Of 12 films with (100) faces that contain silicon, the aim was to identify one with a work function of 3.8 eV, to within 0.1 eV. The work function was obtained with r2SCAN in the unnamed code, candidate by candidate. The table below lists the mean nearest-neighbour distance of the candidates, as obtained in earlier calculations.

| candidate | crystal structure | film | mean nearest-neighbour distance (Å) |
|---|---|---|---|
| TiSiGe(100) | C2/c | 4.2 Å | 2.4579 |
| TiSi(100) | – | 11 Å, Ti at the surface | 2.6263 |
| CoNi2Si6(100) | I4/mmm | 5.7 Å | 2.2934 |
| TiTaSi2(100) | – | 10 Å, Ti at the surface | 2.5710 |
| ZrTiSi2Ge2(100) | C2 | 8.7 Å | 2.5668 |
| W2MoSi6(100) | C2/m | 15.6 Å | 2.5558 |
| YIr2Si2(100) | I4/mmm | 12.0 Å | 2.4963 |
| Ni2SiGe(100) | P2_1 | 9.1 Å | 2.3272 |
| WSiGe(100) | I4mm | 4.9 Å | 2.5034 |
| HfNi2Si2(100) | I4/mmm | 9.3 Å | 2.3374 |
| ZrTi2Si3(100) | – | 11 Å, Zr at the surface | 2.6709 |
| TiTaSi2Ge2(100) | C2 | 8.5 Å | 2.5309 |

Among films with (100) faces that contain silicon, earlier results had shown that a larger mean nearest-neighbour distance was mostly accompanied by a smaller work function. I used this to choose the next candidate.

The calculation for YIr2Si2(100), the first candidate, gave 4.5 eV.

The result was too high. A candidate with a larger mean nearest-neighbour distance was therefore chosen, ZrTi2Si3(100) at 2.6709 Å, and it gave 3.4 eV.

A straight line through the last two results gave about 2.6074 Å for the mean nearest-neighbour distance at the target. The candidate left closest to this was TiSi(100), at 2.6263 Å, and it gave 3.8 eV.

This crystal met the target within the tolerance, which concluded the search after three runs.